Let's find which of 9 crystals of space group Cm reaches a density of 3.641 g/cm³, within 0.200 g/cm³. The density of each candidate comes from PET-MAD-S 1.6 in UPET 0.3.1, one at a time. What we already know for every candidate is the mean atomic mass, listed here.

| candidate | mean atomic mass (u) |
|---|---|
| Zr4HfNbN6 | 60.03 |
| Al6SbAs4P | 51.19 |
| AlGa2InSb2As2 | 84.33 |
| VGaSb4S10 | 58.02 |
| AlGa5Sb3P3 | 69.48 |
| In4Te3O3 | 89.01 |
| AlGaIn3P5 | 59.60 |
| WMoAs2P2 | 81.93 |
| ZnCdSn3Se5 | 92.88 |

For crystals of space group Cm, the mean atomic mass and the density have mostly risen together in earlier results: a higher mean atomic mass, a higher density. That tells us where to look next. Let's begin with VGaSb4S10. Its density is 3.873 g/cm³. The result is above the target, so we pick a crystal with a lower mean atomic mass, namely Al6SbAs4P at 51.19 u, and get 3.614 g/cm³. Since the result is within the tolerance of the target value, this is the crystal we wanted.